This entry searches for the pressure at which Na2S (antifluorite) has a minimum direct gap of 2.61 eV, within 0.03 eV. All runs use PBEsol in VASP. Runs are available only at 0, 2, 4 and 8 GPa.

First run: 0 GPa, giving 2.44 eV.

The first run used the setting at the end of the range, and its value was too low. Only settings on one side remain. The next run uses 2 GPa and gives 2.63 eV. This meets the target of 2.61 eV. No further runs.